### Locating a wanted elastic constant C44 among crystals that contain carbon

The task in this entry is to find, among 11 crystals that contain carbon, one whose elastic constant C44 is 58 GPa within 7 GPa. Each candidate is calculated separately with PBE in the unnamed code.

I list the formation energy of each candidate as found in earlier calculations.

```
candidate            formation energy (eV/atom)
TaMoC2 (P4/mmm)                           -0.27
NbMo3C2N2 (P3m1)                          -0.38
Sc2Ni3Ru3C2 (P-4m2)                       -0.30
Sc6Cr2CN (Fm-3m)                          -0.32
GeSn4C3 (P-43m)                            0.79
NbV3C4 (Pm-3m)                            -0.47
HgPd3C (Pm-3m)                             0.12
LiHgC12 (P6/mmm)                          -0.12
Si5GeC4 (I-4)                              0.03
TaNb2C3 (P-6m2)                           -0.21
Nb5C2N3 (R-3m)                            -0.85
```

Among crystals that contain carbon, a higher formation energy has mostly gone with a lower elastic constant C44 in earlier results. I let this guide which candidate to try.

1. Sc2Ni3Ru3C2 comes first and gives 16 GPa.
2. Since the result lies below the target, I choose a candidate with a lower formation energy. It is NbMo3C2N2 (-0.38 eV/atom), and the result is 231 GPa.
3. Too high. I therefore pick Sc6Cr2CN, whose formation energy is higher at -0.32 eV/atom, and obtain 57 GPa.

This run settles the question. Sc6Cr2CN has a value of 57 GPa.